For Ta3SbO10 (Pmm2), the strain along [001] under uniaxial stress that gives an effective hole mass of 2.137 mₑ within 0.020 mₑ is determined with optB88-vdW, using SIESTA. All structures had previously been relaxed using PBEsol. Only the settings -1.2, 0, +1.2 and +2.4 % are available for runs.

The search is started at 0 %, where 2.020 mₑ is obtained.

This is too low, and one run does not show which way to go, so a second run is made at +1.2 %. It gives 2.123 mₑ.

The tolerance is met, and the search is concluded after two runs.